## Finding the biaxial strain in the (001) plane at which BaZn2Sn2 (P4/nmm) reaches a target density

The density of BaZn2Sn2 (P4/nmm) is to be brought to 6.764 g/cm³, within 0.010 g/cm³, by choosing the biaxial strain in the (001) plane. The calculations use VASP with PBEsol. Calculations can be done at -1, 0, +1 and +2 % and at no other setting.

The search begins at −1 %, with a result of 6.798 g/cm³. It is known that stretching a crystal usually lowers its density. With the current value too high, the search continues at 0 %, which yields 6.757 g/cm³. The result lies close enough to 6.764 g/cm³, so the search stops after two runs.